On the strain along [100] under uniaxial stress required for a chosen uniaxial stress in TiSn3Se4S4 (Cm)

At which strain along [100] under uniaxial stress does the uniaxial stress of TiSn3Se4S4 (Cm) come to -0.978 GPa, within 0.200 GPa? This question is addressed by PBEsol calculations performed with VASP. No settings other than -3, -1.5, +1.5 and +3 % were included in the calculations.

The search begins at -3 %, where the value is -1.787 GPa.

The result to date is too low. It is established that more stretching needs more tensile stress, so the search continues with +1.5 %, for which a value of 0.783 GPa is obtained.

A straight line through the last two runs reaches the target at approximately -1.6 %. The nearest available setting, -1.5 %, gives -0.906 GPa.

As this matches -0.978 GPa within the tolerance, the procedure is complete after three runs.